Strain normal to the plane of MoSeS (C2/m) as a function of biaxial strain in the (100) plane

Target: a strain normal to the plane of -0.65 % for MoSeS (C2/m), within 0.07 %. Setting varied: biaxial strain in the (100) plane. Method: r2SCAN+D3(BJ) in VASP 6.6.1. The data set covers -2, -1, +1 and +2 % and no other settings.

First run: at +1 %, -0.44 %.

So far the result is too high. We know that a crystal that is stretched in a plane usually gets thinner across it. This points to +2 %, which gives -0.81 %. The search ends without a match. The target, -0.65 %, falls between the results for +1 % and +2 %. These are neighbouring settings, but neither is close enough. +2 % comes closest, at -0.81 %. Linear interpolation puts the target near +1.6 %.